# The elastic constant C11 of crystals that contain carbon: looking for a match

We search 9 crystals that contain carbon for an elastic constant C11 of 431 GPa, allowing 20 GPa either way. One candidate at a time, the elastic constant C11 is calculated with PET-MAD-S 1.6 in UPET.

From earlier calculations, we already know the formation energy of each candidate. The table below lists these values.

| candidate | structure | formation energy (eV/atom) |
|---|---|---|
| Ti2GeSnC2 | P3m1 | 0.116 |
| Si2Ge2PbC | P3m1 | 0.352 |
| ZrC | rock salt | -1.053 |
| Ba2Na2CS | P-6m2 | -0.291 |
| Pb4CI4 | I4/mmm | -0.042 |
| TiSi4C5 | I-4m2 | -0.284 |
| NbW3CN3 | P3m1 | -0.420 |
| TaNbC2 | P3m1 | -0.717 |
| Ta3WC4 | Pm-3m | -0.484 |

When choosing among crystals that contain carbon, it helps that a higher formation energy has mostly gone with a lower elastic constant C11 in earlier results for such crystals. We let this guide the search.

1. We begin with Si2Ge2PbC, which gives 151 GPa.
2. That is too low, so next we take a crystal with a lower formation energy: TiSi4C5, whose formation energy is -0.284 eV/atom. It gives 436 GPa.

With that, this crystal meets the target of 431 GPa, and no further candidates need checking.